Using LDA in CP2K 2026.2, runs at several settings of biaxial strain in the (0001) plane are made until the mean nearest-neighbour distance of Ti3GeO8 (R3m) lies within 0.0007 Å of 1.7638 Å. Only the following settings are available: 0, +1.2, +2.4 and +3.6 %.

Run one is made at 0 % and gives 1.7553 Å.

Known from physics: stretching a crystal usually moves its atoms apart. With the current value too low, the search moves to +1.2 % and obtains 1.7585 Å.

A straight line through the last two runs reaches the target at about +3.2 %. The nearest available setting is +3.6 %, which gives 1.7657 Å.

Between +1.2 % and +3.6 % the result crosses the target, so the next run is at +2.4 %. It gives 1.7622 Å.

The target of 1.7638 Å lies between the results for +2.4 % and +3.6 %, which are neighbouring settings, but neither result is within the tolerance. The closest is +2.4 %, with 1.7622 Å. A straight line between the two results reaches the target at about +2.9 %.